## Selection by band gap within a set of crystals of three elements

Among 15 crystals of three elements, the crystal with a band gap of 1.91 eV, within 0.10 eV, was searched for by calculating candidates individually with OFR2 in VASP. The structures were not relaxed in this step but had already been optimised with HSE06.

For each candidate the mean atomic mass is already available, and the values are listed below.

```
candidate  structure  mean atomic mass (u)
SrSnO3          Pnma                 50.87
Ga2Te2Se          Cc                 94.72
LuVO4       I4_1/amd                 48.32
Ga2TeSe2          P1                 85.00
Zn3TeS2       Cmc2_1                 64.64
Ga4Te5Se          P1                 99.59
YTaO4           C2/c                 55.64
Bi2SO2          Pnnm                 96.40
CsIBr2          R-3m                104.90
ZnP2C          I-42d                 34.83
KTlO            C2/m                 86.49
Ca2Ge3O8        C2/m                 32.77
Zn6TeS5         P31m                 56.68
NbAlO4          C2/m                 30.65
Ta2ZnO6     P4_2/mnm                 58.14
```

In previous work on crystals of three elements, crystals with a higher mean atomic mass were found for the most part to have a smaller band gap. This observation informed the order in which candidates were examined.

The first candidate, NbAlO4, gave a band gap of 3.73 eV. To lower the value, a candidate with a higher mean atomic mass was selected. Zn3TeS2, with 64.64 u, gave 1.87 eV. This crystal thus satisfies the target of 1.91 eV and concludes the search.